## The biaxial strain in the (001) plane at which GaP (zinc blende) attains a specified volume per atom

At which biaxial strain in the (001) plane does the volume per atom of GaP (zinc blende) reach 20.665 Å³, within 0.020 Å³? This is determined here through rSCAN calculations in GPAW 26.7.0. The admissible settings are limited to -1, -0.5, 0, +0.5 and +1 %.

The search begins at −1 %, which gives 20.318 Å³. At this stage the result is too low. It is known that stretching a crystal usually gives it more volume. The search therefore moves to 0 %, where the value is 20.544 Å³. From the last two runs, a linear estimate puts the target at approximately +0.54 %. The nearest setting that can be used is +0.5 %, which gives 20.657 Å³. This meets the target within the tolerance. The search concludes after three runs.

The complete record of runs, in the order in which they were made, is as follows.

| strain (%) | volume per atom (Å³) |
|---|---|
| −1 | 20.318 |
| 0 | 20.544 |
| 0.5 | 20.657 |